To find which of 13 crystals of space group P4/mmm comes within 0.08 eV of a minimum direct gap of 1.86 eV, I ran r2SCAN in VASP 6.6.1 for one candidate at a time.

Below is the formation energy of each candidate, taken from earlier calculations.

| candidate | formation energy (eV/atom) |
|---|---|
| NaTi2BiO6 | -2.6350 |
| Cd2SO | -0.7947 |
| Mg2ScNbO6 | -2.6696 |
| Ba3TiSn2O9 | -2.8134 |
| CsNaNb2O6 | -2.6263 |
| CsLaTi2O6 | -3.2489 |
| CsCd4P3 | -0.2820 |
| CsLiNb2O6 | -2.5750 |
| ScTaCd2O6 | -2.3458 |
| MgCdO2 | -1.9855 |
| Ce3HfO8 | -3.7468 |
| LaLuAl2O6 | -3.5713 |
| SrCa2AsN | -1.2080 |

The choice of candidates rests on earlier results for crystals of space group P4/mmm: those with a higher formation energy mostly have a smaller minimum direct gap. The first candidate is SrCa2AsN, with a minimum direct gap of 0.65 eV. Below the target. CsLiNb2O6 has a lower formation energy, -2.5750 eV/atom, and gives 1.88 eV. The target is met by CsLiNb2O6, with 1.88 eV, after two runs in total.